# Choosing the pressure that gives YB6 (Pm-3m) its target change in volume per atom

Problem: at which pressure does the change in volume per atom of YB6 (Pm-3m) reach -5.035 %, to within 0.200 %? This is answered by calculations with PBEsol in the unnamed code. We may carry out runs at 2.5, 5, 7.5 and 10 GPa and at no intermediate or additional settings.

At 7.5 GPa the result is -3.868 %. Since the result exceeds the target and one run gives no direction, we next try 2.5 GPa and obtain -1.367 %.

Linearly, the target would lie at about 9.8 GPa. The closest setting available is 10 GPa. It gives -5.019 %. The target of -5.035 % is met at 10 GPa (-5.019 %), after three runs.

All the runs mentioned so far are given in the table below, in the order of calculation.

| pressure (GPa) | change in volume (%) |
|---|---|
| 7.5 | -3.868 |
| 2.5 | -1.367 |
| 10 | -5.019 |